**Searching films with (0001) faces for a target ionisation energy**

This search covers 11 films with (0001) faces. The goal is an ionisation energy of 6.99 eV, within 0.10 eV. Each candidate is calculated in turn with LAK in VASP. The crystal structures were relaxed with PBE before these calculations. The following values of the band gap were calculated earlier. There is one per candidate.

| candidate | crystal structure | film | band gap (eV) |
|---|---|---|---|
| Sn3N4(0001) | P6_3/m | 6.9 Å | 0.578 |
| Si3N4(0001) | P6_3/m | 7.3 Å | 2.413 |
| Lu2O3(0001) | – | 12 Å, O at the surface | 4.524 |
| SiO2(0001) | P3_221 | 5.5 Å | 4.034 |
| Mg2TiGeO6(0001) | – | 9 Å, Ge at the surface | 3.946 |
| Al2O3(0001) | R-3c | 8.7 Å | 5.442 |
| Lu2SO2(0001) | – | 12 Å, S at the surface | 2.908 |
| Lu2SeO2(0001) | – | 12 Å, Se at the surface | 1.523 |
| Ge(0001) | P6_3/mmc | 13.4 Å, H-capped | 0.715 |
| Mg2TiSiO6(0001) | – | 9 Å, Si at the surface | 4.014 |
| MgTiO3(0001) | – | 9 Å, Ti at the surface | 2.724 |

Candidates are chosen with one trend in mind. In earlier results for films with (0001) faces, those with a larger band gap mostly show a higher ionisation energy.

Candidate one is Sn3N4(0001). Its calculated ionisation energy is 6.10 eV. The last result is too low. A larger band gap should help, so Lu2SeO2(0001) (1.523 eV) is calculated. It gives 6.29 eV. The last two results, joined by a straight line, suggest a band gap of about 5.005 eV. Al2O3(0001) is nearest among those left, at 5.442 eV. It gives 7.04 eV. The search is complete after three runs. This crystal meets the target.